On the strain along [100] under uniaxial stress required for a prescribed density of states at the Fermi level of RbYCr2O6 (P4/mmm)

The question addressed here is at which strain along [100] under uniaxial stress the density of states at the Fermi level of RbYCr2O6 (P4/mmm) reaches 0.40 states/eV per atom, within 0.01 states/eV per atom. It is answered by RPBE calculations in SIESTA. The crystal structures used here had previously been relaxed with PBE. Runs can be performed at -3.6, -2.4, -1.2 and 0 % and at no other settings.

Starting at 0 %, the calculation returns 0.32 states/eV per atom. The search began at an extreme of the available settings. The value obtained there was too low, which leaves only settings on one side. Of these, -2.4 % is taken next and gives 0.40 states/eV per atom. Since this is within the tolerance, the search terminates here, having required two runs.